We ask at which biaxial strain in the (0001) plane the band gap of Al2GaN3 (P3m1) reaches 2.728 eV, within 0.020 eV, and answer with PBE calculations in ABINIT 10.8.3. Runs are available at 0, +1, +2 and +3 % and at no other setting.

We start at 0 % and obtain 2.814 eV. With the first run at an end setting already too high, the search continues in the one direction left open. It tries +2 % and obtains 2.652 eV. Drawing a straight line through the last two results places the target near +1.1 %. We take +1 %, the nearest setting we can use, and obtain 2.740 eV. The value is close enough to the target, so the search concludes after three runs.